### Tuning the minimum direct gap of SiGe (zinc blende) by thickness of a hydrogen-capped film with (110) faces

The question addressed here is at which thickness of a hydrogen-capped film with (110) faces the minimum direct gap of SiGe (zinc blende) comes to 1.25 eV within 0.03 eV. Calculations with LDA in GPAW 26.7.0 provide the answer. The calculations start from structures that had already been relaxed with PBEsol. Runs can be carried out at 5.9, 7.9, 9.8 and 11.8 Å, and at no other setting.

A first calculation at 9.8 Å yields 1.09 eV. This value is too low, and a single run does not show which direction to take, so a second run is made at 11.8 Å. It gives 1.00 eV. The last step moved in the wrong direction, so the next run is made on the other side, at 7.9 Å. It gives 1.25 eV. The result therefore matches the target of 1.25 eV within the tolerance, and no further runs are needed.